**Selecting from crystals that contain erbium by transverse speed of sound**

The aim was to find, among 10 crystals that contain erbium, a crystal with a transverse speed of sound of 1.77 km/s within 0.06 km/s. Calculations used MACE-MPA-0 in MACE, one candidate after another. We list below the mean nearest-neighbour distance of each candidate. The values come from earlier calculations.

\begin{tabular}{lrr}
\hline
candidate & structure & mean nearest-neighbour distance (Å) \\
\hline
ErScP2O8 & I-4m2 & 1.672 \\
ErCoCuB2 & I-4m2 & 2.168 \\
ErWO4 & Cmmm & 2.036 \\
CsErSe4 & P4/nbm & 2.747 \\
ErCo4Si & P-6m2 & 2.447 \\
ErCoAuB2 & I-4m2 & 2.195 \\
ErAl2 & cubic Laves & 2.929 \\
ErNbO2 & R-3m & 2.303 \\
CsErS4 & P4/nbm & 2.492 \\
CsErSe3S & Aem2 & 2.666 \\
\hline
\end{tabular}

The choice of candidates followed a trend from earlier results for crystals that contain erbium. In these, the transverse speed of sound mostly falls as the mean nearest-neighbour distance rises.

For CsErS4, the first candidate, the transverse speed of sound is 2.10 km/s. The value is too high. The next candidate, CsErSe4, has a larger mean nearest-neighbour distance of 2.747 Å and gives 1.74 km/s. The result is within the tolerance, so the search ends with this crystal after two runs.